Target: band gap of 4.3 eV ± 0.1 eV among 8 crystals that contain tin. Candidates are calculated one by one with PBE in SIESTA. Structures were relaxed beforehand with PBEsol.

Each candidate's mean atomic mass is known in advance, as follows:

| candidate | mean atomic mass (u) |
|---|---|
| SnPb (R-3m) | 162.95 |
| Ge3Sn3Te2Se3S (Amm2) | 91.52 |
| Si2Ge3Sn (I-4m2) | 65.46 |
| HfSn2Pb3O9 (Cmmm) | 78.77 |
| BaSrZrSnO6 (F-43m) | 53.09 |
| HfSn3O8 (Amm2) | 55.22 |
| Ni3Cu3Sn2 (Pmm2) | 75.52 |
| GaAgSn (I4mm) | 98.77 |

The choice of candidates follows a trend seen earlier for crystals that contain tin. Those with a higher mean atomic mass mostly have a smaller band gap. The first candidate is Si2Ge3Sn. Its band gap comes out as 0.3 eV. Too low, so a crystal with a lower mean atomic mass is next: BaSrZrSnO6 (mean atomic mass 53.09 u). It gives 4.2 eV. This crystal matches the target within the tolerance, which ends the search after two runs.